To find the strain along [001] under uniaxial stress at which Fe7Co5Ni2 (P2/m) has a uniaxial stress of 0.72 GPa within 0.10 GPa, runs at several settings are calculated with EAM in LAMMPS 22 Jul 2025. Calculations are available only at -2, -1, +1 and +2 %.

The search begins at +2 %, which gives 1.47 GPa. The value found up to this point is too high. More stretching needs more tensile stress, so the search moves to +1 %, where the result is 0.74 GPa. The result is within the tolerance, and with that the search is complete after two runs.